Finding the biaxial strain in the (001) plane that gives Hf2TiVO8 (C2/m) the mean nearest-neighbour distance we want

Here we're looking for the biaxial strain in the (001) plane that gives Hf2TiVO8 (C2/m) a mean nearest-neighbour distance of 1.9543 Å, within 0.0005 Å. The calculations are done with PBEsol in VASP. Keep in mind that the choices are -2.4, -1.6, -0.8 and 0 %. We can't do a run at any other setting.

We start at 0 % and get 1.9609 Å.

So far the result is too high. The physics helps here: stretching a crystal usually moves its atoms apart. Following that, we pick -0.8 %, which comes out at 1.9572 Å.

A linear estimate based on the last two runs says about -1.43 %. The nearest setting we have is -1.6 %, giving 1.9540 Å.

That lands inside the tolerance around the target of 1.9543 Å, so we stop.